Finding the biaxial strain in the (0001) plane at which TiNbAl2Ru4 (R-3m) has a desired volume per atom

The aim was to find the biaxial strain in the (0001) plane at which TiNbAl2Ru4 (R-3m) attained a volume per atom of 14.583 Å³ within 0.020 Å³. Calculations were performed with PET-OMat-S in UPET 0.3.1. Only the settings -1, -0.5, 0, +0.5 and +1 % were available for the calculations.

The first run, at -0.5 %, gave 14.419 Å³. The value obtained so far was too low. Since stretching a crystal usually gives it more volume, the search moved to 0 %, which gave 14.500 Å³. A linear estimate from the last two runs placed the target near +0.51 %. The run at +0.5 %, the closest available setting, yielded 14.582 Å³. The target of 14.583 Å³ was thus met within the tolerance, and no further runs were made.

The runs described above were made in the order shown below.

```json
[
  {"strain (%)": -0.5, "volume per atom (Å³)": 14.419},
  {"strain (%)": 0, "volume per atom (Å³)": 14.500},
  {"strain (%)": 0.5, "volume per atom (Å³)": 14.582}
]
```